Calculations with r2SCAN in the unnamed plane-wave code are used to find, among 10 crystals of space group C2/m, a crystal whose effective hole mass equals 0.53 mₑ to within 0.07 mₑ. Only one candidate is calculated at a time. For each candidate, the band gap has been obtained in earlier calculations. These values are collected in the table below.

```
candidate,band gap (eV)
TlCu7O4,0.767
Cd2Sb2O7,1.536
InCu7O4,0.508
Cs3La2LuS6,2.709
KTl2Bi3S6,1.129
Sc4AlN5,0.609
Mg2ZnC3N6,3.451
Mg2Nb2O7,3.903
MgNb2O6,4.394
Y3Sc2AlN6,0.689
```

For crystals of space group C2/m, a larger band gap has been found in earlier results to go mostly with a larger effective hole mass, and the selection was guided accordingly.

The search is started with Sc4AlN5, which gives 0.40 mₑ. With the result below the target, TlCu7O4 is selected next for its larger band gap of 0.767 eV. This yields 0.48 mₑ. This is within the tolerance of the target, 0.53 mₑ, and this crystal is therefore identified as the one sought. The search ended after two runs.